At what thickness of a film with (100) faces does the surface energy of Si2GeC (P-4m2) reach 1.22 J/m², to within 0.04 J/m²? This is answered with a series of PBEsol calculations in VASP 6.6.1. Only the settings 5.2, 8.7, 12.2 and 15.6 Å are available for runs in this workflow.

The search begins with a run at 8.7 Å. The result is 0.97 J/m².

The result falls short of the target. To establish the direction, a further run is made at 12.2 Å, returning 0.66 J/m².

The value has moved further from the target, so the search continues on the other side, at 5.2 Å. The result is 1.25 J/m².

This lies within the tolerance, so the search ends.

The table below lists every run described above, in the order in which it was carried out.

<table>
<tr><th>thickness (Å)</th><th>surface energy (J/m²)</th></tr>
<tr><td>8.7</td><td>0.97</td></tr>
<tr><td>12.2</td><td>0.66</td></tr>
<tr><td>5.2</td><td>1.25</td></tr>
</table>